We look for the pressure at which HgMo4Pb (C2/m) has a lattice parameter c of 6.56 Å, within 0.01 Å, using PBEsol in VASP. Runs are possible only at the following settings: 0, 3, 6 and 12 GPa.

The search begins with a run at 3 GPa, which gives 6.58 Å. The current result is too high. We know that pressure usually shortens the lattice parameters, so we move to 12 GPa, and the value there is 6.51 Å.

A linear estimate from the last two runs puts the target near 5.6 GPa. We run at 6 GPa, the closest setting available, and get 6.56 Å. That is close enough to the target of 6.56 Å, and the search stops.